We used SevenNet 0.13.0 with SevenNet-0 to work out which share of Ge replaced by C gave Si3Ge2 (Cm) a density of 3.43 g/cm³, allowing 0.01 g/cm³ either way. Only the settings 0, 25, 50 and 75 % are admissible for the calculations.

To begin with we ran at 25 %, and the result was 3.47 g/cm³. The value was above the target, but a single point did not show the direction, so we tried 75 % next and got 3.25 g/cm³. Since 25 % and 75 % bracketed the target, we ran at 50 %, in between, and got 3.43 g/cm³. This result was close enough to the target of 3.43 g/cm³, and the search ended after three runs.